The aim was to find the pressure at which the minimum direct gap of ZrTiO4 (R-3m) reached 1.77 eV, within 0.01 eV. Calculations with LDA in CP2K were used to answer this. Structural relaxation had been done earlier with r2SCAN, and those structures were used as input. Only the settings 0, 5, 10 and 20 GPa were available for the runs.

The first run, at 0 GPa, gave 1.73 eV. The first run sat at one end of the range of settings and fell short of the target. With settings left on one side only, 10 GPa was chosen next. It gave 1.80 eV.

A straight line through the last two runs reached the target at about 5.7 GPa. The nearest setting available was 5 GPa, which gave 1.77 eV. With the result within the tolerance around the target of 1.77 eV, the search was complete after three runs.

The runs are tabulated below in the order in which they were performed.

```
pressure (GPa)	minimum direct gap (eV)
0	1.73
10	1.80
5	1.77
```